This search determines the isotropic strain that gives BeS (zinc blende) a pressure of -1.71 GPa within 0.60 GPa. Each run is an LDA calculation in the unnamed plane-wave code. Only the following settings can be computed: -1.5, +0.5, +1, +1.5, +2 and +2.5 %.

A first run at +2.5 % yields -6.58 GPa.
The last result is too low. Given that compressing the lattice raises the pressure, the search moves to +1.5 %. This setting yields -4.20 GPa.
The linear estimate from the last two runs is about +0.45 %. The closest setting that can be run is +0.5 %, and it gives -1.49 GPa.
The value falls inside the tolerance, which ends the search.

All runs are summarised below in order of execution.

```json
[
  {"strain (%)": 2.5, "pressure (GPa)": -6.58},
  {"strain (%)": 1.5, "pressure (GPa)": -4.20},
  {"strain (%)": 0.5, "pressure (GPa)": -1.49}
]
```